We search for the biaxial strain in the (11-20) plane that brings the density of LuYO3 (P3m1) to 7.95 g/cm³. The tolerance is 0.02 g/cm³. All runs use PET-MAD-S 1.6 in UPET. The settings available for runs are -2, -1, 0, +1 and +2 %, and no others.

The first run, at 0 %, gives 7.90 g/cm³.

The current value is too low. The next setting follows from physics, because stretching a crystal usually lowers its density. We choose -2 %. It yields 8.07 g/cm³.

Drawing a straight line through the last two results gives about -0.6 %. The nearest setting we can use is -1 %. There the value is 7.98 g/cm³.

The search ends without a match. Settings -1 % and 0 % are neighbours, and 7.95 g/cm³ falls between their results. Neither lies within the tolerance. Closest is -1 %, which gives 7.98 g/cm³. Interpolating between the two results gives about -0.6 %.